## K2Zn6O7 (P4_2/mnm): finding the biaxial strain in the (100) plane that gives the wanted in-plane stress

We calculate the in-plane stress of K2Zn6O7 (P4_2/mnm) with PBEsol in VASP 6.6.1 at several values of the biaxial strain in the (100) plane, and stop when it reaches -2.118 GPa within 0.200 GPa. At present the workflow accepts just the settings -1.5, -0.75, +0.75 and +1.5 %.

At +0.75 %, the first calculation yields 0.814 GPa.

The last run leaves the value too high. It is known that more stretching needs more tensile stress. Accordingly, the next run takes -1.5 %, giving -2.222 GPa.

The result matches -2.118 GPa within the tolerance, and the search stops after two runs.